# Finding the biaxial strain in the (0001) plane that gives MgBr2 (CdI2 type) the desired minimum direct gap

At which biaxial strain in the (0001) plane does the minimum direct gap of MgBr2 (CdI2 type) come to 4.17 eV, within 0.01 eV? The question was answered with PBEsol calculations carried out in FLEUR MaX-R8.1. The calculations start from structures that had already been relaxed with PBE+D3(BJ). Runs are available at -1, -0.5, 0, +0.5 and +1 % and at no other settings, which means the setting in question can only be one of these.

A first calculation at 0 % yields 4.24 eV. Since the value is too high and one run cannot indicate the direction, a second calculation is carried out at +0.5 %, with a result of 4.17 eV. This satisfies the tolerance, and the search is complete.